Selection of films with (010) faces by ionisation energy

Among 11 films with (010) faces, one is sought whose ionisation energy equals 5.17 eV, to within 0.05 eV. Candidates are calculated one after another with RPBE, using VASP. Prior to these calculations, the structures were relaxed with PBE.

Previous calculations have established the band gap of each candidate, and these values are summarized in the table.

```
candidate             crystal structure                    film  band gap (eV)
Sc4AlInN6(010)                     Cmmm                  20.2 Å          0.463
ZnCdHgTe3(010)                        –  9 Å, Te at the surface          1.130
AlGaInAs3(010)                     Imm2                   4.2 Å          1.403
AlIn2AsP2(010)                     Imm2                  12.4 Å          1.311
LiBC5(010)                         Amm2                   7.6 Å          0.661
TiO2(010)                          Pnma                   7.5 Å          3.270
Na2Bi2TeS3(010)                      Cm                  10.4 Å          1.013
SiGe2C3(010)                         Cm                   9.6 Å          0.174
ZnCd2Se2S(010)                       Cm                   8.4 Å          1.695
Si3Ge(010)                       P2_1/m         3.9 Å, H-capped          2.900
Zn2Cd2Hg2Te3Se3(010)                  –  9 Å, Se at the surface          0.886
```

In films with (010) faces, a larger band gap has usually been associated with a higher ionisation energy. This observation, limited to films with (010) faces, guides the order in which candidates are examined.

The first calculation concerns Zn2Cd2Hg2Te3Se3(010) and yields an ionisation energy of 5.29 eV. Because this value is above the target, the next calculation concerns Sc4AlInN6(010), whose band gap is smaller, at 0.463 eV. It returns 3.64 eV. This result is too low, so a crystal with a larger band gap is taken next: LiBC5(010), whose band gap is 0.661 eV. It gives 5.18 eV. The result matches the target of 5.17 eV, so this crystal is the one sought, found after three runs.